# Screening films with (110) faces by ionisation energy

Among 10 films with (110) faces, the aim is one with an ionisation energy of 5.123 eV, within 0.080 eV. Candidates are calculated one after another with r2SCAN in VASP. The crystal structures had been relaxed with PBEsol before these calculations. For each candidate, the band gap is known from previous calculations:

| candidate | crystal structure | film | band gap (eV) |
|---|---|---|---|
| NaAgCl2(110) | P4/mmm | 11.0 Å | 2.04 |
| Sc4AlN5(110) | I4/mmm | 6.6 Å | 0.89 |
| CdS(110) | rock salt | 13.3 Å | 0.18 |
| CdGeAs2(110) | I-42d | 8.4 Å | 0.73 |
| ZnSnSb2(110) | I-42d | 8.9 Å | 0.18 |
| Hg2SeS(110) | – | 9 Å, S at the surface | 0.81 |
| GeSe2(110) | I-42d | 8.2 Å | 1.75 |
| SiO2(110) | C222_1 | 13.1 Å | 2.31 |
| Al5B2N7(110) | – | 11 Å, B at the surface | 1.74 |
| KCl(110) | – | 9 Å, K at the surface | 5.22 |

Earlier results for films with (110) faces show that those with a larger band gap mostly have a higher ionisation energy. I used this to choose the candidates.

SiO2(110) comes first. The calculation gives 6.711 eV. The result is above the target, so I took CdS(110), with a smaller band gap of 0.18 eV. It gives 5.072 eV. That meets the target of 5.123 eV, and the search stops after two runs.